# Matching a target degree of spin polarisation near the Fermi level within crystals that contain manganese

We search among 8 crystals that contain manganese for a crystal with a degree of spin polarisation near the Fermi level of 29.99 %, within 3.00 %. We calculate the degree of spin polarisation near the Fermi level for one candidate at a time with MS2 in GPAW 26.7.0. The crystal structures come from a prior relaxation with PBEsol.

The following table gives the known mean atomic mass of each candidate.

<table>
<tr><th>candidate</th><th>mean atomic mass (u)</th></tr>
<tr><td>MnMo (Cmmm)</td><td>75.4</td></tr>
<tr><td>Cs2MnTlCl6 (Fm-3m)</td><td>73.8</td></tr>
<tr><td>MnGaCo2 (Heusler)</td><td>60.6</td></tr>
<tr><td>Cs2MnTlH6 (Fm-3m)</td><td>53.1</td></tr>
<tr><td>MnGaPt2 (Heusler)</td><td>128.7</td></tr>
<tr><td>MnSi (P2_13)</td><td>41.5</td></tr>
<tr><td>Cs2MnTlF6 (Fm-3m)</td><td>63.9</td></tr>
<tr><td>MnBi (NiAs type)</td><td>132.0</td></tr>
</table>

The choice of candidates follows a trend seen in earlier results for crystals that contain manganese. In these, a higher mean atomic mass usually comes with a lower degree of spin polarisation near the Fermi level. Our first calculation, for Cs2MnTlCl6, gives 100.00 %. This is too high, so we turn to a crystal with a higher mean atomic mass: MnGaPt2, with a mean atomic mass of 128.7 u, gives 14.12 %. This is too low, so we turn to a crystal with a lower mean atomic mass: MnMo, with a mean atomic mass of 75.4 u, gives 29.75 %. This makes it the crystal sought, and the search stops here.